Candidates among crystals that contain zinc for a required minimum direct gap

Calculations with PBE in VASP were performed for one candidate at a time, in order to identify among 13 crystals that contain zinc one whose minimum direct gap is 0.79 eV, within 0.10 eV. The crystal structures had previously been relaxed with r2SCAN.

For all candidates, the mean atomic mass is known in advance, as listed below.

```
candidate,structure,mean atomic mass (u)
ZnSiN2,R-3m,30.37
ZnCdSnO3,Pmm2,57.42
ZnAg2SnS4,I-42m,66.01
HfZn4SiO8,I-4,42.58
Zn4SiSnO8,I-4,38.31
Zn6TeSe3S2,P2,68.41
MgZn2O3,I4/mmm,33.84
Mg6ZnO7,R-3m,23.09
ZnIn2Se4,I-42m,87.27
ZnIn2Se4,I-4,87.27
Zn4SiGeO8,I-4,35.02
ZnIn2Se4,Aem2,87.27
ZnAg2SnS4,Pmn2_1,66.01
```

For crystals that contain zinc, earlier results indicate that the minimum direct gap is mostly smaller where the mean atomic mass is higher. This was taken into account when the candidates were chosen.

1. The first candidate is ZnAg2SnS4 (Pmn2_1), whose minimum direct gap was calculated as 0.44 eV.
2. A crystal with a lower mean atomic mass was needed after this low value, and ZnCdSnO3, at 57.42 u, was calculated, giving 0.82 eV.

This crystal is thus the one that was looked for, and no further candidates were calculated.